In this protocol the estimated Vickers hardness of 10 crystals of space group Cm is calculated one crystal after the other with PET-OMAD-S in UPET until one of them reaches 4.2 GPa within 0.2 GPa. For each candidate, the volume per atom is already known from previous calculations, as the table shows.

| candidate | volume per atom (Å³) |
|---|---|
| Ge11Sn | 23.76 |
| Al7InSb7As | 28.88 |
| Ga3InN4 | 12.38 |
| AlGaIn4N6 | 13.88 |
| GaIn4As5 | 27.09 |
| Al3Ga3Sb2As3P | 24.11 |
| Al4GaSb4As | 27.73 |
| SiGe9Sn2 | 24.32 |
| AlGaIn4P6 | 23.59 |
| AlGaIn4As6 | 26.31 |

Since earlier results for crystals of space group Cm show a lower estimated Vickers hardness mostly accompanying a larger volume per atom, this relation serves as a guide in the search.

The search starts with Al4GaSb4As, whose estimated Vickers hardness is calculated to be 4.5 GPa.

The result is above the target, so we continue with Al7InSb7As, a candidate with a larger volume per atom (28.88 Å³), and obtain 4.2 GPa.

This lies within the tolerance around the target of 4.2 GPa, so this crystal is the one sought, found after two runs.